For HgTe (zinc blende), runs with PBEsol in GPAW 26.7.0 search for the share of Hg replaced by Cd that brings the lattice parameter a to 6.5012 Å, within 0.0020 Å. At settings other than 0, 25, 50 and 75 %, no runs can be done.

The search begins at 50 %, with a result of 6.4924 Å. Since the value is too low and a single run cannot tell the direction, 75 % is tried next, giving 6.4798 Å. From the last two results, a straight line suggests roughly 33 %. The nearest choice is 25 %, which gives 6.5026 Å. This falls within the tolerance, so the search for 6.5012 Å ends with three runs.